# Screening crystals of space group P6_3/mmc for a specified maximum zone-centre phonon frequency without LO shift

Which of 8 crystals of space group P6_3/mmc has a maximum zone-centre phonon frequency without LO shift of 672.5 cm⁻¹, within 10.0 cm⁻¹? We calculate the maximum zone-centre phonon frequency without LO shift with PBEsol in the unnamed code, one candidate at a time. For each candidate, the volume per atom is already known from previous calculations. The table collects these values.

| candidate | volume per atom (Å³) |
|---|---|
| Al11InO17 | 10.8 |
| TiP | 15.0 |
| KTaO2 | 12.4 |
| LiGePb | 22.0 |
| LiTaO2 | 9.4 |
| NaTaO2 | 10.8 |
| LiGaAs | 16.9 |
| BaPdS3 | 22.1 |

The choice of the next candidate follows a trend seen in earlier results for crystals of space group P6_3/mmc: a larger volume per atom mostly comes with a lower maximum zone-centre phonon frequency without LO shift.

The first candidate is BaPdS3, and its maximum zone-centre phonon frequency without LO shift comes out as 338.8 cm⁻¹. Since the result falls short of the target, the next candidate has a smaller volume per atom. We take TiP (15.0 Å³) and find 427.3 cm⁻¹. The value lies below the target. We therefore choose LiTaO2, with a smaller volume per atom of 9.4 Å³, and obtain 678.4 cm⁻¹. The crystal therefore satisfies the condition, and the search stops here.